The task is to find the share of Se replaced by Te at which the volume per atom of GaInSe2 (I4/mcm) reaches 28.6 Å³, within 0.2 Å³. We answer it with PBEsol calculations in the unnamed plane-wave code. Calculations are available only at 0, 25, 50, 75 and 100 %, so the answer has to be chosen from among these settings.

We begin at 75 % and obtain 27.6 Å³. The value is below the target, but one run alone does not show the direction, so we try 100 % next and obtain 28.5 Å³. This meets the target of 28.6 Å³ within the tolerance, which ends the search.